For GeSe (single layer), the goal is a band gap of 1.43 eV within 0.02 eV, and r2SCAN calculations in VASP 6.6.1 are used to find the share of Ge replaced by Pb that achieves it. The crystal structures used here had been relaxed beforehand with a different method, PBE. Because the runs could be performed only at 0, 25, 62.5, 75 and 100 %, the search for the wanted value is restricted to these settings.

A first calculation at 62.5 % gives 1.46 eV. This is too high, and a single run does not show which way to go, so a second run is made at 75 %. It gives 1.57 eV. Since the last change took the result further from the target, we try 0 % on the other side and obtain 1.32 eV. The straight line through the two latest points crosses the target at about 33 %, and the nearest available setting, 25 %, yields 1.42 eV. The result falls within the tolerance, which ends the search after four runs.